# Mean nearest-neighbour distance of TiSi (Cmmm) as a function of strain along [001] under uniaxial stress

The task is to determine the strain along [001] under uniaxial stress that brings the mean nearest-neighbour distance of TiSi (Cmmm) to 2.609 Å, allowing a deviation of 0.002 Å. Each run is a PET-OMAD-S calculation in UPET 0.3.1. Consider only -3, -2, -1 and 0 %, since runs at any other setting are not possible here.

A first calculation at -1 % gives 2.618 Å.

The current result is too high. It is known that stretching a crystal usually moves its atoms apart. The search therefore moves to -3 %, which gives 2.599 Å.

A straight line through the last two runs reaches the target at about -1.9 %. The nearest available setting is -2 %, which gives 2.608 Å.

The result is within the tolerance of the target value, so no further run is needed. The search took three runs.